## Pressure and the volume per atom of Ge2As2Te5 (P-3m1)

The aim of this series of runs is to find the pressure at which the volume per atom of Ge2As2Te5 (P-3m1) reaches 24.991 Å³, within 0.100 Å³. Each run is a rev-vdW-DF2 calculation in Quantum ESPRESSO. Because runs are possible only at 0, 1.5, 3 and 6 GPa, any setting outside this list lies beyond what the data set can address.

Starting at 0 GPa, the value obtained is 27.614 Å³. The result up to here was too high. Given that pressure lowers the volume per atom, the appropriate next setting was 3 GPa, and it gave 26.084 Å³. According to a linear estimate based on the last two runs, the target is reached at about 5.1 GPa. The nearest available setting is 6 GPa, where the result is 24.930 Å³. As this lies within the tolerance of the target, the search ended at this point.